The question is at which shear strain between [11-20] and [1-100] the band gap of HC (P-3m1) reaches 3.53 eV, within 0.01 eV. Calculations with PBE+D3(BJ) in VASP 6.6.1 answer it. Calculations are available only at 0, +1.5, +3 and +4.5 %.

At 0 %, the first run yields 3.75 eV.

The value from the first run, made at an extreme setting, exceeds the target. With the search thus confined to one side, +3 % follows and gives 3.61 eV.

A linear estimate from the last two runs puts the target near +4.7 %. The closest setting available is +4.5 %, which gives 3.53 eV.

The result meets the target of 3.53 eV within the tolerance, so the search stops here.